Using PBEsol in VASP 6.6.1, we go through 11 films with (11-20) faces one at a time, looking for a surface energy of 0.50 J/m² within 0.10 J/m².

From earlier calculations we already know the mean nearest-neighbour distance of each candidate:

```
candidate          crystal structure    film  mean nearest-neighbour distance (Å)
CdSe(11-20)                 wurtzite  10.8 Å                                 2.60
Ta2CN(11-20)                    P3m1   4.8 Å                                 2.01
SiC(11-20)                 NiAs type   8.6 Å                                 1.92
Al2Ga2InP5(11-20)                R3m   7.8 Å                                 2.35
V2AlC(11-20)                P6_3/mmc   5.8 Å                                 2.12
ZnGeN2(11-20)                    R3m   6.4 Å                                 1.84
Ge2TeSe(11-20)                   R3m   6.1 Å                                 2.57
Al4InAs3P2(11-20)                R3m   8.0 Å                                 2.41
LiScS2(11-20)                  P-6m2   8.7 Å                                 2.45
NiCuSb2(11-20)                 P-3m1   8.1 Å                                 2.50
InAg2Au(11-20)                  P3m1   9.0 Å                                 2.78
```

Earlier results for films with (11-20) faces show that those with a larger mean nearest-neighbour distance mostly have a lower surface energy. We use this to guide the choice.

The first candidate, Al4InAs3P2(11-20), comes out at 0.74 J/m².

Since the result is above the target, we pick NiCuSb2(11-20), with a larger mean nearest-neighbour distance of 2.50 Å. Result: 0.95 J/m².

This goes against the rule of thumb: NiCuSb2(11-20) takes us further from the target. The mean nearest-neighbour distance is only part of the story, so we keep looking. Since the result is above the target, we pick CdSe(11-20), with a larger mean nearest-neighbour distance of 2.60 Å. Result: 0.30 J/m².

Going by a straight line through the last two points, a mean nearest-neighbour distance of about 2.57 Å should hit the target. The nearest candidate left is Ge2TeSe(11-20) (2.57 Å), giving 0.44 J/m².

This is the crystal we were looking for, found after four runs.